This search aimed to find, among 12 crystals that contain vanadium, one whose formation energy came within 0.02 eV/atom of -0.49 eV/atom. Each candidate was calculated in turn with PBE+D3(BJ) using VASP 6.6.1. The table below lists the volume per atom of the candidates, as obtained in earlier calculations.

| candidate | structure | volume per atom (Å³) |
|---|---|---|
| VWMo2SO7 | Cm | 12.19 |
| VSnS4 | P-6m2 | 18.90 |
| VSbS4 | P-6m2 | 19.20 |
| VAlS4 | P-6m2 | 16.93 |
| VWMo2Se8 | Pm | 19.57 |
| VReS4 | P-6m2 | 16.17 |
| VInP2Br2 | Pm | 21.08 |
| TiVSe2S2 | P3m1 | 18.84 |
| VPtSe3S | Pm | 19.12 |
| VInP2Cl2 | Amm2 | 23.58 |
| VPtSe4 | P-3m1 | 20.03 |
| VTeSe | R3m | 21.50 |

Previous results for crystals that contain vanadium indicated that the volume per atom and the formation energy mostly rose together, with a larger volume per atom usually meaning a higher formation energy. This informed the selection.

The calculation for VReS4, the first candidate, gave -0.71 eV/atom.

To bring the value up, the search moved to a larger volume per atom: VAlS4, with 16.93 Å³, gave -0.74 eV/atom.

The result for VAlS4 moved away from the target, against the rule of thumb, which showed that the volume per atom was not all that mattered. The search was continued. Since the result was too low, the next candidate was chosen with a larger volume per atom. This was TiVSe2S2 (18.84 Å³), which gave -0.97 eV/atom.

For TiVSe2S2 the result went the wrong way, which showed that the volume per atom alone did not determine the outcome. The search was nevertheless continued. To bring the value up, the search moved to a larger volume per atom: VTeSe, with 21.50 Å³, gave -0.49 eV/atom.

The search therefore ended with this crystal, which came within the tolerance of the target.